# Matching a wanted maximum zone-centre phonon frequency without LO shift across crystals that contain gold

Sought among 11 crystals that contain gold: a maximum zone-centre phonon frequency without LO shift of 176 cm⁻¹, within 4 cm⁻¹. Candidates are calculated one at a time with LDA in the unnamed code. Earlier calculations give the mean nearest-neighbour distance of each candidate:

\begin{tabular}{lrr}
\hline
candidate & structure & mean nearest-neighbour distance (Å) \\
\hline
Cu3Au4PdSn4 & C2/m & 2.655 \\
Hf2Au & I4/mmm & 2.913 \\
SrAu5 & P6/mmm & 2.841 \\
Mg2AgAu & Heusler & 2.790 \\
Ca2AgAu & Heusler & 3.063 \\
AuPb2 & I4/mcm & 2.980 \\
CuAu & P4/mmm & 2.662 \\
NiAuSn8 & C222 & 2.687 \\
RbAu5 & P6/mmm & 2.837 \\
Au4C3 & R-3m & 2.077 \\
BaAu5 & P6/mmm & 2.854 \\
\hline
\end{tabular}

Among crystals that contain gold, those with a larger mean nearest-neighbour distance have mostly had a lower maximum zone-centre phonon frequency without LO shift in earlier results, which guides the search.

1. For SrAu5, the first candidate, maximum zone-centre phonon frequency without LO shift is 192 cm⁻¹.
2. The result is too high, which points to a larger mean nearest-neighbour distance. The next candidate is therefore BaAu5, with a mean nearest-neighbour distance of 2.854 Å, and it gives 177 cm⁻¹.

Match found after two runs: this crystal meets 176 cm⁻¹ within tolerance.